Required pressure for a target shear modulus in HfO2 (P4_2/nmc)

The shear modulus of HfO2 (P4_2/nmc) depends on the pressure. Target: 79.52 GPa, tolerance 2.00 GPa. Each run is a PET-OMAD-S calculation in UPET. The calculations cover 0, 2.5, 5 and 7.5 GPa. No other settings are available.

At 0 GPa, the first calculation gives 72.87 GPa. The first run used a setting at the end of the range. Its result was too low. Only settings on one side remain. The next run uses 5 GPa. It gives 93.26 GPa. The last two points, joined by a straight line, hit the target near 1.6 GPa. Next run: 2.5 GPa. Result: 83.10 GPa. The target 79.52 GPa sits between the results for 0 GPa and 2.5 GPa. These settings are neighbours, and no setting lies between them. Neither result is within the tolerance. Best result: 83.10 GPa, from 2.5 GPa. Estimated crossing point on a straight line: about 1.6 GPa.

Run log, in chronological order:

```json
[
  {"pressure (GPa)": 0, "shear modulus (GPa)": 72.87},
  {"pressure (GPa)": 5, "shear modulus (GPa)": 93.26},
  {"pressure (GPa)": 2.5, "shear modulus (GPa)": 83.10}
]
```